Share of F replaced by H required for a target Poisson's ratio in LiF (rock salt)

LiF (rock salt): the share of F replaced by H is sought at which the Poisson's ratio equals 0.1589 within 0.0070. Runs use PBEsol in VASP. Runs are available only at 0, 33.3, 50, 83.3 and 100 %.

Starting at 33.3 %, the calculation gives 0.1753. Above target, direction not yet known. A second run at 50 % yields 0.1568. This is within tolerance. The search ends.